Sought is a crystal among 9 crystals that contain tellurium whose band gap lies within 0.100 eV of 3.743 eV. Calculations use G0W0@HSE06 in VASP, one candidate after another. All structures come from an earlier relaxation with r2SCAN, a different method.

For all candidates, the mean atomic mass is given below:

```
candidate,mean atomic mass (u)
Ga2TeS2 (I4_1md),66.23
ZnBeTeSe (Pmm2),70.24
WTeO6 (R-3),50.93
InCu2BTe4 (I-4),95.39
AlGa3Te2S4 (Cm),61.96
MgTe (wurtzite),75.95
Al2TeSe4 (I4/m),71.06
MgTe (rock salt),75.95
Zn3CdTe2Se2 (P3m1),90.21
```

To choose the next candidate, use the trend seen earlier for crystals that contain tellurium: those with a higher mean atomic mass mostly have a smaller band gap.

Candidate one, WTeO6, has a band gap of 3.941 eV.

Since the value is too high, the search moves to a higher mean atomic mass. The choice is AlGa3Te2S4 (61.96 u), which gives 3.761 eV.

This is the crystal that was looked for, so the search ends here.